With SevenNet-l3i5 in SevenNet 0.13.0, 11 crystals of space group P3m1 are calculated one at a time until a volume per atom within 0.700 Å³ of 21.769 Å³ is found.

Already available for all candidates is the mean atomic mass, tabulated below.

| candidate | mean atomic mass (u) |
|---|---|
| Hg4SeS3 | 122.19 |
| HfTiSbP | 94.77 |
| K2Ge2CS | 44.59 |
| ZrHfTaN3 | 82.11 |
| InAlSb2 | 96.33 |
| ScInO3 | 41.55 |
| ScGaInN3 | 45.25 |
| TiGeC2 | 36.13 |
| SiGe | 50.36 |
| MgZnCd2S4 | 55.34 |
| GeSnPbC | 102.64 |

The choice is guided by earlier results for crystals of space group P3m1: in most of them, a higher mean atomic mass is accompanied by a larger volume per atom.

The calculation of GeSnPbC, as first candidate, yields 22.801 Å³. Above target. Next: InAlSb2, lower mean atomic mass (96.33 u). Result: 33.124 Å³. The result for InAlSb2 moved away from the target, contrary to the working rule, so the mean atomic mass is not all that counts. The search continues. Since the value lies above the target, SiGe is chosen for its lower mean atomic mass of 50.36 u. Its result is 21.963 Å³. The crystal sought has thus been found, and the search is complete.